At which pressure does the minimum direct gap of CaF2 (fluorite) come to 11.79 eV, to within 0.04 eV? This question is addressed through G0W0@PBE calculations carried out in VASP. All calculations start from structures that had previously been relaxed with PBEsol. Calculations can be carried out only at the following settings: 0, 4, 8 and 16 GPa.

The initial run was made at 0 GPa and produced 10.93 eV. The starting setting was the most extreme one available. Its value fell short of the target. Settings on the far side do not exist, so the search moved the other way. With 8 GPa, the value is 11.42 eV. On a straight-line estimate through the last two results, the target lies at about 14.0 GPa. The next run was therefore made at 16 GPa, the nearest possible setting, and gave 11.79 eV. The search is therefore complete, having required three runs in total.

The table below gives the complete record of runs, arranged in the order in which they were made.

```
pressure (GPa)  minimum direct gap (eV)
0                                 10.93
8                                 11.42
16                                11.79
```